This part of the data set records a search for the strain along [001] under uniaxial stress that brings the minimum optical phonon frequency of PdIr2 (I4/mmm) to 130.6 cm⁻¹, to within 0.4 cm⁻¹, using calculations with PET-MAD-S 1.6 in UPET 0.3.1. The settings available for runs are -4.5, -3, -1.5 and 0 %, and each run uses exactly one of them.

At -1.5 %, the starting point, the calculation yields 125.4 cm⁻¹. The result is too low, but one run cannot show which way the setting should change, so the next calculation is done at -3 %. It gives 127.5 cm⁻¹. Drawing a straight line through the two most recent results puts the target at about -5.2 %. The closest setting that can be used is -4.5 %, which gives 130.4 cm⁻¹. This is within the tolerance of the target, so the search ended here after three runs.